The aim of this part is to find the strain along [010] under uniaxial stress at which the transverse strain of Rb2NiTe2 (Immm) reaches −0.224 %, to within 0.040 %, using PBE calculations in the unnamed plane-wave code. Only the settings -2, -1, +1 and +2 % were available for the runs.

The first run, at −2 %, gives 0.441 %.

It is known that a crystal that is stretched in one direction usually shrinks across it. As the current value was too high, this pointed towards +1 %, and that run returned −0.212 %. This meets the target of −0.224 % within the tolerance, which brought the search to an end.